This section asks which pressure gives KYS2 (R-3m) an elastic constant C11 of 110 GPa, within 2 GPa. Each run is a PBEsol calculation in Quantum ESPRESSO. Runs can be carried out at 0, 2, 4 and 6 GPa but not in between or beyond these settings.

At 0 GPa, the starting point, the result is 97 GPa. With the first run already at an end of the range and its value too low, there was just one direction left to go. Moving that way to 2 GPa gave 109 GPa. With the result inside the tolerance around the target of 110 GPa, the search is complete.